At what pressure would the lattice parameter a of AlNi3 (Fm-3m) reach 5.624 Å, within 0.005 Å? Calculations with LAK in VASP were used to find out. Only a fixed set of settings was available for the simulations: 0, 3, 6 and 12 GPa.

At 0 GPa, the starting point, the result was 5.682 Å.
The value so far was too high. Since pressure usually shortens the lattice parameters, the next run used 6 GPa, which gave 5.625 Å.
The value was within the tolerance of the target, which ended the search after two runs.